## Searching over the share of Te replaced by S for a wanted longitudinal speed of sound of HgTe (zinc blende)

At which share of Te replaced by S does the longitudinal speed of sound of HgTe (zinc blende) reach 2.94 km/s, within 0.04 km/s? We answer this with calculations using Stillinger-Weber in LAMMPS. The calculations can be done only at 0, 25, 50, 75 and 100 %.

We begin with 75 %. This gives 3.35 km/s.

The value is too high. To find the direction, we try 25 %. This gives 2.92 km/s.

This result matches 2.94 km/s within the tolerance. So the search is complete.